## Finding the biaxial strain in the (110) plane that gives Si (diamond) its wanted volume per atom

At which biaxial strain in the (110) plane does the volume per atom of Si (diamond) reach 20.368 Å³, within 0.070 Å³? Calculations with spline MEAM in LAMMPS answer this. Only the settings -3, -1.5, 0, +1.5 and +3 % are available for a run, and the search stays within them.

We start at 0 % and obtain 20.026 Å³.
So far the value is too low. We know that stretching a crystal usually gives it more volume. This points to +3 % as the next setting, and it yields 20.548 Å³.
The last two runs, joined by a straight line, point to about +2.0 %. At +1.5 %, the nearest available setting, we find 20.362 Å³.
This meets the target of 20.368 Å³ within the tolerance, after three runs in total.